The question is which strain along [001] under uniaxial stress brings the volume per atom of ScInN2 (P4/mmm) to 12.36 Å³, within 0.01 Å³. Calculations with optB88-vdW in SIESTA answer it. The set of possible settings is limited to -1.5, -0.75, 0, +0.75 and +1.5 %.

The search starts at 0 %. The result is 12.41 Å³. So far the result is too high. Since stretching a crystal usually gives it more volume, the next setting is -0.75 %. It gave 12.37 Å³. This meets the target of 12.36 Å³ within the tolerance. The search stops after two runs.